Calculations with SevenNet at the SevenNet-l3i5 level were used to find the pressure for which the change in volume per atom of TiTaO4 (Cmmm) lies within 0.200 % of -3.478 %. I could run the calculations only at the following settings: 2.5, 5, 7.5 and 10 GPa.

My first calculation was made at 5 GPa and gave -2.419 %.

The result lay above the target, and with only one run the direction was unclear. A run at 10 GPa gave -4.399 %.

A linear estimate from the last two results puts the target near 7.7 GPa. I used the closest available setting, 7.5 GPa, which gave -3.449 %.

Since this value lies within the tolerance, no further runs were needed, and the search took three runs in total.